**Search over strain along [111] under uniaxial stress for a chosen band gap in GaIn3P4 (P-43m)**

The band gap of GaIn3P4 (P-43m) is to be brought to 1.676 eV (tolerance 0.007 eV) by varying the strain along [111] under uniaxial stress. Each run uses GLLB-SC in GPAW. Before these calculations, each structure was relaxed with PBEsol. Runs can be set up at -3, -2, -1 and 0 %. Intermediate settings are not possible.

Initial setting -2 %. Result: 1.631 eV.

The value is below the target, and the direction is not yet known. Second run at -1 % gives 1.676 eV. That meets the target 1.676 eV within tolerance. Search stopped after two runs.